## Finding the strain along [0001] under uniaxial stress that gives AlGa5N6 (R3) a chosen band gap

This example asks at which strain along [0001] under uniaxial stress the band gap of AlGa5N6 (R3) equals 2.285 eV, to within 0.006 eV. We answer it by calculations in Quantum ESPRESSO 7.5 with PBEsol. Calculations are available only at the following settings: -1, -0.5, 0, +0.5 and +1 %.

We start at +0.5 % and obtain 2.222 eV. The value is too low. Since one run cannot tell us in which direction to move, we try a second setting, +1 %, and obtain 2.177 eV. Taking the last two runs and joining them with a straight line, we expect the target at roughly -0.20 %. The closest available setting, 0 %, gives 2.266 eV. The change was in the right direction but not large enough. So we move further, to -1 %, which gives 2.299 eV. A linear estimate from the last two runs puts the target at about -0.58 %. The nearest setting we can use is -0.5 %, and it gives 2.297 eV. The target of 2.285 eV lies between the results for -0.5 % and 0 %, which are neighbouring settings, but neither result is within the tolerance. The closer of the two is -0.5 %, at 2.297 eV. A straight line between the two results reaches the target at about -0.31 %.